The question was which of 13 crystals that contain aluminium would reach a formation energy of -1.3898 eV/atom, to within 0.1000 eV/atom. To answer it, the formation energy was calculated for one candidate after another with LAK, using VASP 6.6.1.

The following table gives the mean nearest-neighbour distance of the candidates, which had been calculated earlier.

```
candidate    structure  mean nearest-neighbour distance (Å)
TiAlMo2C2     P6_3/mmc                                2.251
Al4PN3           Pm-3m                                2.180
Ca2AlSb           Amm2                                3.019
AlBO3             R-3c                                1.492
Al5BN6            P3m1                                1.806
NbAlCo2        Heusler                                2.608
Y3Al2InN6         P31m                                2.036
AlWCN             P3m1                                1.965
LiAlSe2            R3m                                2.374
LaYAl2O6           R32                                2.002
LiAlS2             R3m                                2.234
AlSb       zinc blende                                2.714
TiAl2Co         P4/mmm                                2.562
```

Earlier results for crystals that contain aluminium showed that those with a larger mean nearest-neighbour distance mostly had a higher formation energy, and this was used to guide the choice of candidates.

For the first candidate, Al4PN3, the formation energy was -0.5261 eV/atom. Because the result was too high, the search turned to a smaller mean nearest-neighbour distance. Al5BN6, with a mean nearest-neighbour distance of 1.806 Å, gave -1.3851 eV/atom. The result was within the tolerance, so this crystal was the one looked for.